Finding the biaxial strain in the (0001) plane at which GeSnSe2 (R-3m) reaches a target density

At which biaxial strain in the (0001) plane does the density of GeSnSe2 (R-3m) reach 6.075 g/cm³, within 0.006 g/cm³? This question is answered by calculations with PET-OMAD-S in UPET. Only the settings -1, -0.5, 0, +0.5 and +1 % can be used in the calculations.

The run at 0 % serves as a starting point and gives 6.100 g/cm³. Because the current value is too high and stretching a crystal usually lowers its density, the setting is moved accordingly. The run at +1 % gives 6.056 g/cm³.

A straight line through the last two runs reaches the target at about +0.57 %. The nearest available setting is +0.5 %, which gives 6.077 g/cm³. At +0.5 % the value of 6.077 g/cm³ is close enough to the target, and the search is complete.